For Si2GeN4 (Pm), which biaxial strain in the (100) plane gives an effective hole mass of 1.124 mₑ? Within 0.005 mₑ is close enough. Calculations with PBEsol in GPAW 26.7.0 will tell. We can only run the calculations at -0.5, 0, +0.5 and +1 %.

At -0.5 %, the starting point, the value is 1.213 mₑ. Starting at an extreme setting gave a value that was too high. Only one direction is now open. The next run uses +0.5 % and returns 1.160 mₑ. Fit a straight line to the last two points. It meets the target at about +1.18 %. So the next run is at +1 %, the nearest setting, and gives 1.122 mₑ. That is close enough to 1.124 mₑ. The search stops after three runs.